We seek the biaxial strain in the (100) plane that brings the minimum direct gap of BPO4 (I-4) to 7.18 eV, within 0.03 eV, using PBEsol calculations in Quantum ESPRESSO 7.5. Given: calculations can be carried out at 0, +1, +2 and +3 % and at no intermediate or further setting.

Starting at 0 %: 7.54 eV.

Since the first run already sat at an end of the range and came out too high, every remaining candidate lies on one side of it. Next: +1 %. Result: 7.40 eV.

The last two runs, joined by a straight line, put the target near +2.6 %. Run at +3 %, the closest available: 7.11 eV.

Between +1 % and +3 % the result crosses the target. Run at +2 %: 7.26 eV.

No setting meets the target. The neighbouring settings +2 % and +3 % give results on either side of 7.18 eV, but neither lies within the tolerance. The closer is +3 %, with 7.11 eV. Linear interpolation between the two results reaches the target at about +2.5 %.